## Films with (110) faces screened by surface energy

Starting from 9 films with (110) faces, candidates were calculated one by one with vdW-DF-C09 in SIESTA 5.4.2 to find one with a surface energy of 0.56 J/m², within 0.09 J/m².

Before the search, the mean nearest-neighbour distance of each candidate was already known from earlier calculations:

\begin{tabular}{lrrr}
\hline
candidate & crystal structure & film & mean nearest-neighbour distance (Å) \\
\hline
MoSi2(110) & I4/mmm & 6.8 Å & 2.567 \\
CdTe(110) & zinc blende & 7.0 Å & 2.797 \\
GaAgSe2(110) & I-42d & 4.2 Å & 2.436 \\
InSb(110) & zinc blende & 13.8 Å & 2.839 \\
InNi2Sn(110) & Heusler & 6.7 Å & 2.653 \\
Ga4Ni3(110) & C2/m & 10.9 Å & 2.392 \\
MgZnO2(110) & P4/mmm & 10.7 Å & 2.118 \\
V(110) & bcc & 4.2 Å & 2.392 \\
GaAs(110) & zinc blende & 16.1 Å & 2.469 \\
\hline
\end{tabular}

For films with (110) faces, earlier results indicated that the surface energy is mostly lower where the mean nearest-neighbour distance is larger. This was used to pick candidates.

The first calculation, for V(110), gave a surface energy of 3.08 J/m². This was too high, so a crystal with a larger mean nearest-neighbour distance came next: InSb(110), with a mean nearest-neighbour distance of 2.839 Å. It gave 0.54 J/m². This crystal met the target of 0.56 J/m² and was therefore the one sought.